Finding the biaxial strain in the (001) plane that gives MgBe3Ge4P8 (C2) a chosen density

For MgBe3Ge4P8 (C2), a density of 3.384 g/cm³ is targeted, with a tolerance of 0.006 g/cm³. The biaxial strain in the (001) plane is varied, and each setting is calculated with HSE06 in VASP 6.6.1. Runs could be carried out at -2.25, -1.5, -0.75 and 0 % and at no other setting.

The first run, at 0 %, gives 3.312 g/cm³. It is known that stretching a crystal usually lowers its density. With the current value too low, this fixes the side on which the next setting lies. The run at −1.5 % gave 3.385 g/cm³. This result lies within the tolerance, so the search ends here.